Search among crystals that contain gallium for a given minimum optical phonon frequency

The question is which of 14 crystals that contain gallium has a minimum optical phonon frequency of 90.0 cm⁻¹, within 4.0 cm⁻¹. The minimum optical phonon frequency is calculated with PBEsol in the unnamed plane-wave code, one candidate after the other.

For each candidate, the bulk modulus is known from earlier calculations. The table shows these values.

\begin{tabular}{lr}
\hline
candidate & bulk modulus (GPa) \\
\hline
Al5GaN6 (P3m1) & 199.06 \\
LaAl2GaO6 (R3) & 188.55 \\
AlGa2In3As6 (P3m1) & 60.99 \\
Al2Ga2SnO8 (C2/m) & 162.89 \\
MnGaNiRh (Pmmm) & 191.62 \\
AlGaInSb3 (Cm) & 49.20 \\
Al7GaP8 (Pm) & 86.67 \\
GaIn2As3 (P3m1) & 58.63 \\
GaCo3Ge2 (P6/mmm) & 174.22 \\
AlGa2AsN2 (C222\_1) & 130.17 \\
ScGaSiGeO7 (P1) & 147.99 \\
EuGaO3 (C2/m) & 134.87 \\
Ga2InSbAs2 (P3m1) & 55.13 \\
Sc2GaIn2N5 (C2/m) & 196.76 \\
\hline
\end{tabular}

Among crystals that contain gallium, a higher bulk modulus mostly goes with a higher minimum optical phonon frequency. Earlier results show this, and the search uses it.

First we calculate Sc2GaIn2N5. The minimum optical phonon frequency is 112.4 cm⁻¹. The result is above the target. Next is Al2Ga2SnO8, whose bulk modulus is lower, at 162.89 GPa. It gives 126.8 cm⁻¹. The result for Al2Ga2SnO8 does not follow the rule of thumb. So bulk modulus does not explain everything. The search continues. Since the result is too high, the next candidate has a lower bulk modulus. For Al7GaP8 (86.67 GPa), we obtain 89.4 cm⁻¹. This is the one that was looked for. The search stops after three runs.